### Tuning the density of TiW2 (Cmmm) through the biaxial strain in the (001) plane

The density of TiW2 (Cmmm) is to be brought to 14.204 g/cm³, within 0.020 g/cm³, by choosing the biaxial strain in the (001) plane. Calculations use revPBE in the unnamed code. Only the settings -1.5, -0.75, 0, +0.75 and +1.5 % are available for calculation.

Starting at 0 %, the result is 14.116 g/cm³. The last result was too low. The relevant physical fact is that stretching a crystal usually lowers its density. Accordingly, −1.5 % was chosen next. This run gave 14.313 g/cm³. Drawing a straight line through the last two runs gives about −0.67 %. At −0.75 %, the nearest available setting, the result is 14.213 g/cm³. The target is met within the tolerance. The search ends with this run.